Target: a Debye temperature of 600 K, within 10 K, among 10 crystals of space group R-3m. Each candidate is calculated in turn with MACE-MPA-0 in MACE. From earlier calculations, the mean nearest-neighbour distance of each candidate is:

| candidate | mean nearest-neighbour distance (Å) |
|---|---|
| Mn2CdFe4Pb | 2.653 |
| CoNiRu2 | 2.584 |
| Hf3Cr2N5 | 2.154 |
| Zr3HfS8 | 2.592 |
| Zr5P3C2 | 2.482 |
| AlCo2Rh | 2.522 |
| Mn2CdFe4Ge | 2.431 |
| Mn2CdFe4Sn | 2.579 |
| HfCrC2 | 2.132 |
| Zr2TiNb2N5 | 2.223 |

Among crystals of space group R-3m, a larger mean nearest-neighbour distance has mostly gone with a lower Debye temperature in earlier results, and the search uses this as a guide.

Starting with Mn2CdFe4Ge gives a Debye temperature of 310 K.

Since the result falls short, HfCrC2 is chosen for its smaller mean nearest-neighbour distance of 2.132 Å. Result: 599 K.

The crystal meets the requirement, so no further candidates are checked. Total: two runs.